Looking through crystals that contain gallium for a given minimum direct gap

Here 15 crystals that contain gallium are checked one at a time for a minimum direct gap of 1.824 eV, to within 0.070 eV, using optB88-vdW in CP2K.

For reference, the table below gives the mean nearest-neighbour distance of the candidates, taken from earlier calculations.

```
candidate           mean nearest-neighbour distance (Å)
GaInSe2 (P6_3mc)                                  2.608
Ga4As3P (P-43m)                                   2.449
GaInSeS (R3m)                                     2.542
AlGa4P5 (I-4m2)                                   2.387
GaCd2AgSe4 (I-42m)                                2.551
Al2GaP3 (Imm2)                                    2.382
ScGaO3 (R3)                                       1.981
GaAlN2 (P4/mmm)                                   2.091
GaInO3 (P6_3/mmc)                                 2.020
GaInO3 (R3c)                                      2.000
GaAlAs2 (I-42d)                                   2.486
AlGa4N5 (I-4m2)                                   1.953
GaInSe2 (P-6m2)                                   2.592
GaP (zinc blende)                                 2.391
MgGaInO4 (R3m)                                    2.014
```

We can use a trend seen before in crystals that contain gallium: a larger mean nearest-neighbour distance mostly comes with a smaller minimum direct gap. It points to the next candidate.

1. We start with GaInSe2 (P6_3mc) and get 0.155 eV.
2. The result is too low. We move to GaAlN2, whose mean nearest-neighbour distance is smaller at 2.091 Å, and get 1.869 eV.

That matches 1.824 eV within the tolerance, so this is our crystal.